## Finding the pressure that gives YZrPt4 (F-43m) its wanted lattice parameter a

Calculations with PBEsol in GPAW tell us at which pressure the lattice parameter a of YZrPt4 (F-43m) equals 7.40 Å within 0.01 Å. The available runs use 0, 5, 10 and 15 GPa, and nothing lies in between.

Starting at 0 GPa, we find 7.51 Å. At this point the value is too high. The next run uses 5 GPa, because pressure usually shortens the lattice parameters, and it gives 7.46 Å. From a straight line through the last two points, the target lies at about 11.0 GPa. The nearest setting, 10 GPa, gives 7.40 Å. That is close enough to the target of 7.40 Å, and the search ends here.